Which of 12 crystals that contain tin has a longitudinal speed of sound of 7.1 km/s, within 0.2 km/s? We calculate the longitudinal speed of sound with MACE-MPA-0 in MACE, one candidate at a time.

For every candidate, the mean atomic mass is already known. It is given in the following table.

```json
[
  {"candidate": "Al4SiSnO10 (Amm2)", "mean atomic mass (u)": 26},
  {"candidate": "CdSnO3 (R3c)", "mean atomic mass (u)": 56},
  {"candidate": "Hf2Sn2SeS7 (P1)", "mean atomic mass (u)": 75},
  {"candidate": "Si4Ge3Sn2C (Cm)", "mean atomic mass (u)": 58},
  {"candidate": "In2CuSn3 (P6_3/mmc)", "mean atomic mass (u)": 108},
  {"candidate": "GeSn2C (P3m1)", "mean atomic mass (u)": 81},
  {"candidate": "Ta4GeSnC4 (P3m1)", "mean atomic mass (u)": 96},
  {"candidate": "HfSn3Te8 (R-3m)", "mean atomic mass (u)": 130},
  {"candidate": "Sr3Zr2SnO9 (P4/mmm)", "mean atomic mass (u)": 47},
  {"candidate": "GeSn2N4 (Pm)", "mean atomic mass (u)": 52},
  {"candidate": "Sn2SO3 (R-3m)", "mean atomic mass (u)": 53},
  {"candidate": "TiMn2SnO6 (R3)", "mean atomic mass (u)": 37}
]
```

For crystals that contain tin, a higher mean atomic mass has mostly gone together with a lower longitudinal speed of sound in earlier results, and this helps us decide which candidate to try.

1. First, we calculate Si4Ge3Sn2C. The result is 4.8 km/s.
2. Too low. The next choice is Al4SiSnO10, with a lower mean atomic mass of 26 u, and it yields 8.7 km/s.
3. The linear estimate from the last two results is a mean atomic mass of about 39 u. The closest remaining candidate is TiMn2SnO6, with 37 u, and it yields 6.9 km/s.

That is close enough to 7.1 km/s, and the search among the crystals is complete.